**Which biaxial strain in the (100) plane brings SiO2 (rutile) to the set volume per atom**

For SiO2 (rutile), the biaxial strain in the (100) plane is varied until the volume per atom is 7.70 Å³ within 0.01 Å³. Each run is a BKS calculation in LAMMPS. Calculations are available at -1.6, -0.8, 0, +0.8 and +1.6 % and at no other settings.

Starting at 0 %: 7.62 Å³. Next run: +1.6 %, chosen because the value is too low and stretching a crystal usually gives it more volume. It gives 7.77 Å³.

Drawing a straight line through the last two results puts the target near +0.85 %. Next run at +0.8 %, the nearest available, gives 7.70 Å³. The search ends with this run, as the result lies within the tolerance.